# How the volume per atom of Ge (P6_3/mmc) depends on strain along [11-20] under uniaxial stress

For Ge (P6_3/mmc), I searched for the strain along [11-20] under uniaxial stress that gives a volume per atom of 24.670 Å³, within 0.020 Å³. The runs used rev-vdW-DF2 in CP2K. At the moment the only settings I can compute are 0, +1, +2 and +3 %.

At 0 %, the first result is 24.203 Å³. The current value is too low. The relevant fact here is that stretching a crystal usually gives it more volume. Following it, the next setting is +2 %. That run gives 24.515 Å³. Drawing a straight line through the last two points puts the target near +3.0 %. The nearest setting I can use is +3 %. It gives 24.672 Å³. This is close enough to 24.670 Å³. The search ends after three runs.